For CsSrBr3 (P1), the band gap depends on the pressure. The search seeks a band gap of 4.95 eV, within 0.02 eV. The calculations use Quantum ESPRESSO 7.5 with r2SCAN. The crystal structures had been relaxed with PBE before these calculations. Calculations are available only at 0, 1, 2 and 4 GPa.

At 0 GPa, the first result is 4.73 eV.

A result that is too low at an extreme setting leaves settings on one side only. The search therefore continued with 2 GPa. This run gave 4.94 eV.

This is within the tolerance, and the search ended.